A target density of states near the Fermi level among crystals with the bcc structure

Which of 9 crystals with the bcc structure has a density of states near the Fermi level of 0.45 states/eV per atom, to within 0.01 states/eV per atom? The density of states near the Fermi level is calculated with r2SCAN+D3(BJ) in VASP, one candidate at a time. From earlier calculations, the candidates have the following values of mean nearest-neighbour distance.

```
candidate  mean nearest-neighbour distance (Å)
Sb                                       3.242
Li                                       2.975
Ag                                       2.806
Pb                                       3.398
Bi                                       3.402
In                                       3.231
Al                                       2.737
K                                        4.584
Ca                                       3.806
```

Earlier results for crystals with the bcc structure show that those with a larger mean nearest-neighbour distance mostly have a higher density of states near the Fermi level. This guides the choice here, though the rule is drawn from crystals with the bcc structure only. The first candidate is Ag, with a density of states near the Fermi level of 0.27 states/eV per atom. Too low. The next candidate should have a larger mean nearest-neighbour distance, so In (3.231 Å) is tried. It gives 0.45 states/eV per atom. That result meets the target of 0.45 states/eV per atom, and the search stops after two runs.